## Screening crystals of space group Cmcm that contain nitrogen for a target formation energy

The task is to pick out, among 13 crystals of space group Cmcm that contain nitrogen, one with a formation energy of -0.460 eV/atom, within 0.050 eV/atom. Each candidate is calculated in turn with rev-vdW-DF2 in VASP 6.6.1. For every candidate, the volume per atom is known from previous calculations, as the following table shows.

```
candidate  volume per atom (Å³)
AlGaBN3                  10.070
GaB2N3                   10.010
AuC2N3                   13.967
B3PN2                    11.037
GaP2N3                   11.365
YGaBN3                   11.448
GaIn2N3                  13.788
CuC2N3                   13.418
B2SbN3                   11.195
YAlBN3                   11.039
B3P2N                    13.246
ScAlBN3                   9.893
GaInBN3                  11.617
```

Among crystals of space group Cmcm that contain nitrogen, the volume per atom and the formation energy tend to rise together in earlier results, so a larger volume per atom points to a higher formation energy. This helps decide where to look.

First in line is YAlBN3, with a calculated formation energy of -0.970 eV/atom. That is too low, so the next candidate should have a larger volume per atom: CuC2N3, with 13.418 Å³. It gives 0.280 eV/atom. On a linear estimate from the last two results, the target lies at a volume per atom near 12.010 Å³. GaInBN3, with 11.617 Å³, is the closest of the remaining crystals and gives -0.092 eV/atom. Since the value is above the target, the search moves to a crystal with a smaller volume per atom, namely B2SbN3 (11.195 Å³), which gives -0.220 eV/atom. After four runs, the search ends without a match. Judging by the results gathered so far and the rule that steered the search, the crystal we are looking for should have its volume per atom somewhere between 11.039 Å³ and 11.195 Å³, yet none of the candidates still untried falls in that window. The nearest result came from B2SbN3, at -0.220 eV/atom.